### Searching crystals that contain cadmium for a given band gap

Here the question is which of 14 crystals that contain cadmium has a band gap of 1.93 eV, within 0.09 eV. To answer it, I calculate the band gap with LDA in SIESTA, one crystal at a time.

For each candidate, the formation energy is known from earlier calculations and is given here.

| candidate | formation energy (eV/atom) |
|---|---|
| Cd2HgF6 (C2/m) | -2.284 |
| ZnCd3Se2S2 (Cm) | -0.618 |
| Mg2Cd4SeS5 (P3m1) | -0.947 |
| Cd3Pd3Sb2 (Pm) | -0.244 |
| CdZnS2 (P-6m2) | -0.609 |
| HfCdO3 (R-3) | -3.005 |
| Zn3CdTe2S2 (P3m1) | -0.433 |
| Mg2CdHg2S5 (I-4m2) | -0.862 |
| MgCd2TeSe2 (Cmc2_1) | -0.640 |
| Zn3Cd3Te5S (Cm) | -0.317 |
| ZnCd3O4 (P-6m2) | -1.340 |
| CdAu3Sn (P3m1) | -0.075 |
| ZnCd4Te2S3 (I4mm) | -0.429 |
| InCdAsTe (R3m) | -0.214 |

Among crystals that contain cadmium, a higher formation energy mostly goes with a smaller band gap, as earlier results show. This tells me which candidate to try.

My first calculation is for CdAu3Sn, and it gives 0.00 eV.

The value falls short of the target, so I move to Cd2HgF6 (C2/m), whose formation energy of -2.284 eV/atom is lower. The calculation gives 2.14 eV.

To bring the value down, I go to a crystal with a higher formation energy: ZnCd3O4 (-1.340 eV/atom). It gives 0.00 eV.

After three runs, I end the search here. Going by the results so far and the rule I used to choose candidates, the crystal I am looking for should have a formation energy between -2.284 eV/atom and -1.340 eV/atom. None of the crystals I have not yet tried falls in that range. The closest I came was Cd2HgF6 (C2/m), with 2.14 eV.